### Searching point defects in crystals that contain nitrogen for a target defect formation energy

The task is to find which of 10 point defects in crystals that contain nitrogen has a defect formation energy of -2.5 eV, within 0.4 eV. The defect formation energy is computed with r2SCAN in the unnamed code, one candidate at a time. The outward shifts of the neighbours of the candidates, known from earlier calculations, are as follows:

```
candidate   crystal structure                                               defect  mean outward shift of neighbours (Å)
Hf3TiN4                  C2/m           Hf vacancy (site 3 of 4), cell of 47 atoms                                   0.1
ZrHfN2                  P-6m2                         Hf vacancy, cell of 47 atoms                                   0.1
NbMoN2                  P-6m2                          N vacancy, cell of 35 atoms                                   0.0
ZrSi3Ge2N8                 Cc    Si-on-Ge antisite (site 2 of 2), cell of 28 atoms                                  -0.1
HfN                 NiAs type                         Hf vacancy, cell of 35 atoms                                   0.1
Zr3SiGe2N8               Imm2  N vacancy (next to 1 Ge and 3 Zr), cell of 27 atoms                                   0.0
Ga2In2AsN3                R3m           N vacancy (next to 1 Ga), cell of 31 atoms                                  -0.4
Si3Ge3N8                   Cc           Si vacancy (site 1 of 3), cell of 27 atoms                                   0.2
Ta2CN                  Cmc2_1                         Ta vacancy, cell of 31 atoms                                   0.2
Hf2Ti2C3N                R-3m                         Hf vacancy, cell of 31 atoms                                   0.1
```

For point defects in crystals that contain nitrogen, previous results indicate that the defect formation energy mostly rises with the outward shift of the neighbours: a larger outward shift of the neighbours tends to mean a higher defect formation energy. The choice of candidate follows this trend.

1. The calculation for the Ta vacancy in Ta2CN, our first candidate, returns 4.0 eV.
2. Too high. We move to a crystal with a smaller outward shift of the neighbours, namely the Si-on-Ge antisite in ZrSi3Ge2N8 (-0.1 Å), which gives -2.6 eV.

This crystal meets the target of -2.5 eV within the tolerance, so it is the one we were looking for, found after two runs.